This search finds the strain along [0001] under uniaxial stress for which the band gap of Mo2TeS3 (P3m1) equals 0.193 eV within 0.009 eV. Calculations: MS2, VASP. The structures were relaxed beforehand with PBE+D3(BJ). The search is limited to -1.5, -0.75, 0, +0.75 and +1.5 %. Runs at other settings are not possible.

A first calculation at 0 % returns 0.294 eV. The value is too high, but the direction is not yet known. A second run at -0.75 % gives 0.246 eV. A straight line through the last two points gives about -1.58 %. The nearest available setting is -1.5 %. It yields 0.197 eV. That is close enough to 0.193 eV. The search stops after three runs.